### Tuning the minimum direct gap of MoSe2 (single layer) by biaxial strain in its plane

The aim is to determine at which biaxial strain in its plane the minimum direct gap of MoSe2 (single layer) reaches 1.458 eV, within 0.010 eV. This is addressed with calculations at the PBEsol level in PySCF. Structural relaxation had been performed separately, with r2SCAN, before the values reported here were computed. Calculations are available only at 0, +0.75, +1.5 and +2.25 %.

Initially, a run is made at +0.75 %. It returns 1.384 eV. The value is lower than the target. To establish which way to proceed, a second calculation is performed at +2.25 %, which yields 1.252 eV.

A straight line through the two most recent results suggests the target near −0.09 %. The closest available setting is at 0 %, and there the value is 1.457 eV. This lies within the tolerance, and no further runs are required.